Aim: find the pressure at which GeSnO4 (C2) has a volume per atom of 14.3 Å³, within 0.3 Å³. Calculations with r2SCAN in VASP. Available settings for the runs: 0, 2.5, 5 and 7.5 GPa. No other values can be run.

At 0 GPa the first run gives 19.0 Å³. Value too high at this point. Because pressure lowers the volume per atom, the correction points toward 2.5 GPa. Run at 2.5 GPa: 14.5 Å³. That meets the target: at 2.5 GPa, 14.5 Å³, after two runs.